The aim here is to find at which share of Ta replaced by Nb the band gap of Ta2O5 (Pbam) comes to 4.42 eV, within 0.02 eV. I answer this with HSE06@PBE calculations in GPAW. I took the crystal structures from earlier relaxations performed with PBEsol. Calculations can be carried out only at the following settings: 0, 25, 50, 75 and 100 %.

I started the search at 0 %, which gave 4.83 eV. Starting from an extreme setting gave a value that was too high. With every remaining setting on one side, 50 % was tried next, and the result was 4.59 eV.

A linear estimate from the last two runs places the target near 85 %. I therefore ran at 75 %, the closest setting available, and obtained 4.50 eV. The last two runs, joined by a straight line, point to about 97 %. At 100 %, the closest available setting, I obtained 4.43 eV. With this value inside the tolerance, I stopped the search after four runs in total.